Crystals that contain platinum: identification of a crystal with a specified density of states near the Fermi level

A crystal with a density of states near the Fermi level of 0.447 states/eV per atom (tolerance 0.020 states/eV per atom) is sought among 9 crystals that contain platinum. Each candidate is calculated in turn, using optB88-vdW in CP2K 2026.2. Prior to these calculations, all structures had been relaxed with r2SCAN. Already available for all candidates is the mean atomic mass:

| candidate | structure | mean atomic mass (u) |
|---|---|---|
| Pt3Ru2 | R-3m | 157.5 |
| AlCuPt2 | P4/mmm | 120.2 |
| CoNi2PtSi4 | Pm | 60.5 |
| PtB | P6_3/mmc | 102.9 |
| PtGe | Pnma | 133.9 |
| TiPt3 | Cu3Au type | 158.3 |
| InCuPt2 | P4/mmm | 142.1 |
| Ta8Pt | I4/mmm | 182.5 |
| AgPtBi2 | P-3m1 | 180.2 |

In earlier results for crystals that contain platinum, the density of states near the Fermi level is mostly higher where the mean atomic mass is higher. This was taken as a guide for the search among crystals that contain platinum. Starting with PtB, a density of states near the Fermi level of 0.384 states/eV per atom is obtained. Below target, hence a candidate with a higher mean atomic mass: PtGe (mean atomic mass 133.9 u) gives 0.254 states/eV per atom. Contrary to expectation, PtGe lies further from the target. So the mean atomic mass alone does not decide the outcome, and the search goes on. Since the result is too low, TiPt3 follows, its mean atomic mass being higher at 158.3 u. It gives 0.439 states/eV per atom. This matches the target within the tolerance, and the search ends with this crystal.